Problem: which of 12 single layers that contain iodine has an ionisation energy of 5.940 eV, within 0.060 eV? We calculate the ionisation energy one candidate at a time, with r2SCAN+rVV10 in VASP. The crystal structures were relaxed beforehand with PBE+D3(BJ).

The table lists the band gap of each candidate. These values come from earlier calculations.

| candidate | band gap (eV) |
|---|---|
| CrI2 | 0.51 |
| NbIBrO | 1.15 |
| CdI2 | 2.85 |
| Li4I2O | 5.17 |
| SbAsI6 | 2.27 |
| PbI2 | 2.97 |
| SnPbI6 | 0.97 |
| InAgI4 | 0.99 |
| BiI3 | 2.89 |
| Sb2S2IBr | 2.08 |
| AgI | 2.43 |
| AuI | 1.94 |

For single layers that contain iodine, earlier results link the band gap to the ionisation energy. A larger band gap mostly comes with a higher ionisation energy. The search follows this trend. We start with PbI2. The calculation gives 6.617 eV. That value is too high. A smaller band gap should help, so we try NbIBrO (1.15 eV). The result is 5.638 eV. From the last two points, a straight line predicts a band gap of roughly 1.71 eV. The nearest remaining crystal is AuI, with 1.94 eV. It yields 5.091 eV. For AuI, the value went the wrong way. So the band gap does not fully determine the outcome. The search goes on. We are below the target. We therefore move to a larger band gap. The candidate BiI3 has 2.89 eV and gives 6.738 eV. We draw a straight line through the last two results. It reaches the target near a band gap of 2.43 eV. The closest candidate left is AgI (2.43 eV), which gives 5.940 eV. That is close enough to 5.940 eV. This crystal is our answer.